This section searches 11 films with (001) faces for one with a net spin moment per atom of 0.419 μB, within 0.070 μB, calculating one candidate at a time with r2SCAN in the unnamed code. Structural relaxation preceded the calculations and was done with PBEsol.

For each candidate, earlier calculations provide the density of states near the Fermi level:

| candidate | crystal structure | film | DOS within 0.2 eV of the Fermi level (states/eV per atom) |
|---|---|---|---|
| FeNi3Si4(001) | – | 9 Å, Fe at the surface | 0.4 |
| ZnAlCo4Cu2(001) | – | 8 Å, Zn at the surface | 0.6 |
| Fe2Si(001) | I4/mmm | 4.4 Å | 0.7 |
| Mn2Fe3(001) | Fmmm | 9.9 Å | 1.0 |
| NbVSe4(001) | P2_1/c | 8.6 Å | 0.4 |
| CrB(001) | Cmcm | 5.8 Å | 0.5 |
| SrVPbO4(001) | – | 13 Å, Pb at the surface | 0.4 |
| MnSi(001) | P2_13 | 11.2 Å | 0.6 |
| AlGaCo(001) | – | 8 Å, Ga at the surface | 0.3 |
| NiPd(001) | C2/m | 17.3 Å | 1.0 |
| MnFeCo4(001) | – | 8 Å, Mn at the surface | 0.8 |

Among films with (001) faces, a higher density of states near the Fermi level has mostly gone with a larger net spin moment per atom in earlier results, and the search uses this as a guide.

Starting with MnFeCo4(001), the calculation gives 2.240 μB. The next candidate, FeNi3Si4(001), has a lower density of states near the Fermi level (0.4 states/eV per atom), as the last result was too high. It gives 0.181 μB. This is too low, so a crystal with a higher density of states near the Fermi level comes next: CrB(001), whose density of states near the Fermi level is 0.5 states/eV per atom. It gives 0.382 μB. That is close enough to 0.419 μB, so the search stops after three runs.